Tuning the volume per atom of Li6NbAsO8 (P2) by strain along [010] under uniaxial stress

The question is at which strain along [010] under uniaxial stress the volume per atom of Li6NbAsO8 (P2) reaches 8.95 Å³, within 0.01 Å³. We answer it with PBEsol calculations in Quantum ESPRESSO 7.5. The runs can only be carried out at the following settings: 0, +1, +2 and +3 %.

We begin with 0 %, which yields 8.91 Å³.

Known from physics: stretching a crystal usually gives it more volume. With the current value too low, the search moves to +1 % and obtains 8.95 Å³.

With this, the target of 8.95 Å³ is met within the tolerance, and the search stops.